Mean nearest-neighbour distance of Bi (Pm-3m) as a function of pressure, and where it meets the target

Using PBE+SOC in VASP, I looked for the pressure that brings the mean nearest-neighbour distance of Bi (Pm-3m) to 3.2533 Å, to within 0.0040 Å. I should say that runs are possible at 0, 1, 2 and 3 GPa and at nothing in between.

Starting at 0 GPa, the result was 3.3032 Å. Up to now the value is too high. It is known that pressure usually brings the atoms closer together. Following that, the search moves on to 1 GPa, where the result is 3.2772 Å. Drawing a straight line through the last two results puts the target at roughly 1.9 GPa. The closest setting I could use was 2 GPa, and it gave 3.2540 Å. With 3.2540 Å at 2 GPa, the target is met. In all, this took three runs.